**Target mean nearest-neighbour distance of MnFe2Ni9 (Cmmm): scan in pressure**

At which pressure does MnFe2Ni9 (Cmmm) reach a mean nearest-neighbour distance of 2.477 Å, within 0.002 Å? This is determined by calculations with MACE-MPA-0 in MACE. The data set contains runs at 0, 3, 6 and 9 GPa and at no other settings.

The search starts at 0 GPa, which gives 2.490 Å. Value so far: too high. Physically, pressure usually brings the atoms closer together. The search therefore moves to 6 GPa, with the result 2.471 Å. A linear estimate based on the last two runs gives 4.1 GPa. The closest available setting is 3 GPa. It yields 2.480 Å. Result: no setting within the tolerance. Neighbouring settings 3 GPa and 6 GPa give values on either side of 2.477 Å. The nearer one is 3 GPa, at 2.480 Å. Interpolating linearly, 2.477 Å would be reached at about 4.0 GPa.